This section identifies which of 10 crystals that contain selenium has a band gap of 0.649 eV, within 0.040 eV. The band gap is calculated for one candidate at a time with PBEsol in VASP 6.6.1. From earlier calculations, the candidates have the following values of formation energy.

```
candidate      structure  formation energy (eV/atom)
Cu2SeO                C2                     -0.3015
Ni2SeS               R3m                     -0.4007
CdHg2SeS2         Cmc2_1                     -0.3104
Mg3Zn3Te2Se4          Cm                     -0.8021
Zn3HgSe2S2          Pmm2                     -0.5795
Pb4TeSeS2             Pm                     -0.4529
InAuSeO             P4mm                     -0.2412
La2YSe3             Immm                     -1.9599
Cd3Se2S               R3                     -0.5748
La4Cu2AgAuSe8         P2                     -1.3046
```

For crystals that contain selenium, previous results show a smaller band gap in most cases where the formation energy is higher. This relation directs the search.

1. The initial calculation, for La4Cu2AgAuSe8, yields 0.954 eV.
2. As the result exceeds the target, the next candidate has a higher formation energy. This is Mg3Zn3Te2Se4, at -0.8021 eV/atom, which gives 1.441 eV.
3. The calculation for Mg3Zn3Te2Se4 contradicts the rule of thumb, moving the result away from the target. Other factors besides the formation energy play a role, and the search continues. A result above the target calls for a crystal with a higher formation energy. The next candidate, InAuSeO (-0.2412 eV/atom), gives 0.000 eV.
4. The last two results, taken on a straight line, point to a formation energy of about -0.4938 eV/atom. The closest remaining crystal, Pb4TeSeS2 with -0.4529 eV/atom, gives 0.376 eV.
5. Joining the two latest results by a straight line gives a formation energy of roughly -0.6066 eV/atom for the target. Among those left, Zn3HgSe2S2 (-0.5795 eV/atom) is nearest, and its result is 0.649 eV.

The result matches the target of 0.649 eV within the tolerance, so this is the crystal that was looked for.